# Thickness of a film with (010) faces as a handle on the mean nearest-neighbour distance of Zn4Te2SeS (Cm)

The question is at which thickness of a film with (010) faces the mean nearest-neighbour distance of Zn4Te2SeS (Cm) reaches 2.4229 Å, within 0.0010 Å. I answered it with SevenNet-l3i5 calculations in SevenNet. Keep in mind that runs are only possible at 4.2, 6.3, 8.3 and 10.4 Å, so the answer has to be one of those settings.

The first run, at 10.4 Å, gives 2.4378 Å. Since the first run used an extreme setting and its value was too high, the search can only move one way from there. The next run, with 6.3 Å, gave 2.4226 Å. That sits within the tolerance of the target, so no further runs are needed. Total: two runs.